Determination of the biaxial strain in the (0001) plane at which Zn3SeS2 (P3m1) attains a specified density

For Zn3SeS2 (P3m1), the biaxial strain in the (0001) plane is to be found at which the density equals 4.358 g/cm³ within 0.010 g/cm³. Runs are made with PET-OMAD-S in UPET. No settings other than 0, +1.5, +3 and +4.5 % are available for runs.

A first calculation is made at 0 %, with the result 4.639 g/cm³.

Because stretching a crystal usually lowers its density, a value that is too high indicates on which side the search should continue. Accordingly, +1.5 % is tried next, and 4.545 g/cm³ is obtained.

A straight line through the last two runs reaches the target at about +4.5 %. The nearest available setting, +4.5 %, gives 4.363 g/cm³.

The target of 4.358 g/cm³ is thus reached at +4.5 %, with 4.363 g/cm³.